At which pressure does the lattice parameter c of ZnCd2SeS2 (P3m1) come to 10.02 Å, within 0.01 Å? Calculations with r2SCAN in VASP are used to answer this. Calculations are available only at the following settings: 0, 1.5, 3, 4.5 and 6 GPa.

Run 1 is made at 3 GPa and gives 10.07 Å. It is known that pressure usually shortens the lattice parameters. As the value was too high, the search moved to 6 GPa, and the result was 9.98 Å.

A straight line through the last two runs reaches the target at about 4.7 GPa. The nearest available setting is 4.5 GPa, which gives 10.02 Å. This meets the target within the tolerance. In total, three runs were needed.

The runs described above are given in the table below in chronological order.

```
pressure (GPa),c (Å)
3,10.07
6,9.98
4.5,10.02
```